For TaNbP2 (Cm), we look for the share of P replaced by As that brings the lattice parameter c to 10.17 Å, allowing a deviation of 0.02 Å, and we do so by running PBEsol calculations in VASP. The only settings at which we can run the calculation are 0, 16.7, 50, 83.3 and 100 %.

The search opens with a run at 100 %, which gives 10.33 Å. The first run was made at one end of the range of settings, and its value came out too high. Only settings on one side of it are left to try, so we turn next to 83.3 %, which gives 10.29 Å. The direction was right and the step too short, so we continue to 50 % and find 10.17 Å. That falls within the tolerance, so no further runs are needed, and the search is complete after three runs.